The question here is which of 10 crystals of space group P-6m2 reaches a bulk modulus of 224 GPa, give or take 10 GPa. We calculated the bulk modulus one candidate at a time, using PET-MAD-S 1.6 in UPET. We start from the mean nearest-neighbour distances of the candidates, which were calculated before:

| candidate | mean nearest-neighbour distance (Å) |
|---|---|
| Sc5GaN6 | 2.12 |
| NbMo3N4 | 2.18 |
| SiGe | 2.38 |
| Zr6AlSiC4 | 2.41 |
| Cs3IBr2 | 3.71 |
| TaNb6C7 | 2.27 |
| HfTi5N6 | 2.14 |
| Ta4NbN5 | 2.22 |
| Cs3HBr2 | 3.49 |
| La2TiMoN4 | 2.27 |

To pick candidates, we used a trend from earlier results for crystals of space group P-6m2. There, a larger mean nearest-neighbour distance mostly comes with a lower bulk modulus.

1. The first candidate is NbMo3N4, and its bulk modulus comes out as 264 GPa.
2. Since this is too high, the next candidate should have a larger mean nearest-neighbour distance. We chose SiGe (2.38 Å) and got 77 GPa.
3. From a straight line through the last two results, the target lies at a mean nearest-neighbour distance of about 2.22 Å. The nearest candidate left is Ta4NbN5, with 2.22 Å, giving 269 GPa.
4. The value is above the target, so we picked TaNb6C7, which has a larger mean nearest-neighbour distance (2.27 Å). Its result is 227 GPa.

That is close enough, so this is the one.